Calculations with r2SCAN, run in the unnamed plane-wave code, are used here to find which of 13 crystals that contain silicon has an effective hole mass of 0.43 mₑ, within a tolerance of 0.08 mₑ, testing one candidate at a time. The table below gives the minimum direct gap for each candidate, taken from earlier calculations.

\begin{tabular}{lrr}
\hline
candidate & structure & minimum direct gap (eV) \\
\hline
TiCd2SiO6 & Fm-3m & 1.266 \\
Si3Ge4Sn & P-4m2 & 0.491 \\
BeAl2SiAs4 & I-42m & 1.509 \\
ScInSiGeO7 & P1 & 4.027 \\
CdCu2SiSe2S2 & Fmm2 & 1.097 \\
Si3SnC4 & P-43m & 2.089 \\
Si3SnO8 & C2/m & 4.323 \\
SiSe2 & C222\_1 & 2.314 \\
Li2La2Si3O10 & I4/mmm & 4.252 \\
Si2Ge3Sn & I-4m2 & 0.437 \\
Si2Ge3SnN8 & Pm & 2.788 \\
SiO2 & rutile & 6.512 \\
Si3SnO8 & P2/m & 3.948 \\
\hline
\end{tabular}

For crystals that contain silicon, earlier results suggest a useful rule: where the minimum direct gap is larger, the effective hole mass is mostly larger too. This helps decide which candidate to try.

1. Starting with Si2Ge3Sn, we find an effective hole mass of 0.11 mₑ.
2. The last result lies below the target, which calls for a larger minimum direct gap. The candidate CdCu2SiSe2S2, at 1.097 eV, yields 0.46 mₑ.

This is close enough to the target of 0.43 mₑ, so this crystal is the one the search was looking for, found after two runs.